Target volume per atom of Y2C (R-3m) via control of pressure

Target: volume per atom of Y2C (R-3m) equal to 20.888 Å³, tolerance 0.090 Å³. Variable: pressure. Method: PBEsol. Program: the unnamed code. Runs are available only at the following settings: 0, 1.5, 3, 4.5 and 6 GPa.

First run: setting 6 GPa, result 20.520 Å³. The current result is too low. It is known that pressure lowers the volume per atom. Accordingly, 3 GPa is chosen next. Result: 21.329 Å³. A straight line through the last two runs reaches the target at about 4.6 GPa. The nearest available setting is 4.5 GPa, which gives 20.907 Å³. This value lies within the tolerance around the target of 20.888 Å³, so the search stops here.